We have 12 crystals that contain calcium, and we want to find one with a minimum direct gap of 7.427 eV, within 0.200 eV. The minimum direct gap is calculated with PBEsol in CP2K, one candidate at a time. These calculations did not relax the structures themselves. The structures had already been relaxed with r2SCAN.

To guide the search, we can use the mean atomic mass, which is known for all candidates. Here it is:

```
candidate,mean atomic mass (u)
Ca2LiReO6 (Fm-3m),36.93
Ca2ScSbO6 (P4/mmm),34.29
CaF2 (fluorite),26.02
SrCaTi2O6 (Fm-3m),31.94
CaCdC2O6 (R-3),27.25
SrCaTi2O6 (I-42m),31.94
Ca2NbBiO6 (Amm2),47.80
SrCaTi2O6 (P4/mmm),31.94
BaCaZr2O6 (P4/mmm),45.59
CaInAsSe (R3m),77.20
CaF2 (P6_3/mmc),26.02
Ca2ScTaO6 (P4/mmm),40.21
```

Let us use what is already known about crystals that contain calcium. For these crystals, earlier results show that a higher mean atomic mass mostly comes with a smaller minimum direct gap, and this helps us decide which candidate to try.

We start with SrCaTi2O6 (Fm-3m), whose minimum direct gap comes out as 1.786 eV.

Too low, so next comes CaF2 (fluorite) with a lower mean atomic mass of 26.02 u, giving 7.363 eV.

This lies close enough to 7.427 eV, so the search ends with this crystal after two runs.